## Finding the biaxial strain in the (001) plane that gives Zn2CdS3 (I-4m2) a chosen in-plane stress

The question: at which biaxial strain in the (001) plane does the in-plane stress of Zn2CdS3 (I-4m2) reach −0.68 GPa, within 0.10 GPa? Calculations with PBE in Quantum ESPRESSO 7.5 answer it. Runs are available only at -2, -1, +1 and +2 %.

The first run, at −2 %, gives −1.53 GPa. So far the value is too low. We know that more stretching needs more tensile stress. The search therefore moves to −1 %. The result is −0.74 GPa. That result is close enough to the target of −0.68 GPa. The search stops here.